This section determines the pressure at which HfO2 (fluorite) has a density of 11.37 g/cm³, to within 0.02 g/cm³, using PBEsol calculations in Quantum ESPRESSO 7.5. I could run the calculations only at the following settings: 0, 4, 8 and 12 GPa.

My first calculation was made at 0 GPa and gave 11.05 g/cm³. The last result was too low, and because pressure raises the density, the following run used 4 GPa. It returned 11.21 g/cm³. From a straight line through the previous two runs, I estimated about 8.0 GPa. The nearest setting available was 8 GPa, where the value came out as 11.36 g/cm³. Since this value lies within the tolerance, no further runs were needed, and the search took three runs in total.